To determine at which share of S replaced by Se the band gap of ZnS (zinc blende) comes to 1.91 eV (within 0.06 eV), we performed a series of PBEsol calculations with GPAW. Runs can be carried out only at 0, 25, 50 and 100 %, with no intermediate settings.

Starting at 0 %, we obtain 2.09 eV.

With the first run placed at one end of the range of settings and its result too high, all remaining candidates lie on a single side. Among them, 25 % comes next, and it gives 1.80 eV. No available setting reproduces 1.91 eV within the tolerance. The results for the neighbouring settings 0 % and 25 % enclose the target, and the one for 25 %, 1.80 eV, comes closest. Interpolating linearly between them places the target at about 16 %.